### Finding a target formation energy within crystals of space group R32

Task: among 13 crystals of space group R32, find one with a formation energy of -3.088 eV/atom, within 0.100 eV/atom. The formation energy is calculated one candidate at a time with PBEsol in VASP 6.6.1. Known in advance, the mean atomic mass of each candidate is listed below:

| candidate | mean atomic mass (u) |
|---|---|
| LaSc3B4O12 | 25.5 |
| SrZrGa2O6 | 41.4 |
| HfCdO3 | 67.8 |
| Pb5As | 185.2 |
| Sc5AlN6 | 28.0 |
| InPd5 | 107.8 |
| LiBiO3 | 52.8 |
| Zr3Ti2Al | 66.1 |
| CuSnO3 | 46.1 |
| Ag3BO3 | 54.6 |
| ZnSnO3 | 46.4 |
| Zr3Hf2Al | 109.6 |
| Ag5Sb | 110.2 |

For crystals of space group R32, a higher mean atomic mass has mostly come with a higher formation energy in earlier results, and the choice uses this.

Pb5As comes first, with a formation energy of 0.074 eV/atom.

To bring the value down, the next candidate has a lower mean atomic mass: LiBiO3 (52.8 u). It returns -1.290 eV/atom.

The last result is above the target, so the search moves to a lower mean atomic mass. LaSc3B4O12, with 25.5 u, gives -3.135 eV/atom.

Done in three runs: this crystal is the one that was looked for.